Setting the formation energy of Zn2AsBr (P2) through the share of As replaced by P

This section finds the share of As replaced by P that gives Zn2AsBr (P2) a formation energy of −0.3443 eV/atom. The tolerance is 0.0020 eV/atom. PBEsol calculations in GPAW 26.7.0 are used. The available settings are 0, 33.3, 66.7 and 100 %. No other settings can be run.

The first run, at 100 %, gives −0.3856 eV/atom.

The starting setting was at the edge of the range, and its value is too low. So the search can only move one way. Next is 66.7 %, with a result of −0.3777 eV/atom.

That moved toward the target but fell short. At 33.3 %, further on, the result is −0.3608 eV/atom.

A linear estimate from the last two runs puts the target near 1 %. We run at 0 %, the closest setting, and get −0.3442 eV/atom.

This lies within the tolerance. The search stops here, after four runs.